### Setting the band gap of SrO (rock salt) by share of Sr replaced by Ba

The question is at which share of Sr replaced by Ba the band gap of SrO (rock salt) reaches 3.198 eV, within 0.070 eV. I answered it with PBEsol calculations in VASP 6.6.1. The settings available to me are 0, 25, 50, 75 and 100 %, and nothing in between.

At 75 %, the first result is 1.948 eV. The result falls short of the target. One run can't tell me which way to move, so I tried 25 % as well. It came out at 2.313 eV.

The last step helped, but not enough. 0 %, further along, gives 3.152 eV. This one is within the tolerance. The search is finished.

I have put every run in the table below, in order.

```
share replaced (%)  band gap (eV)
75                          1.948
25                          2.313
0                           3.152
```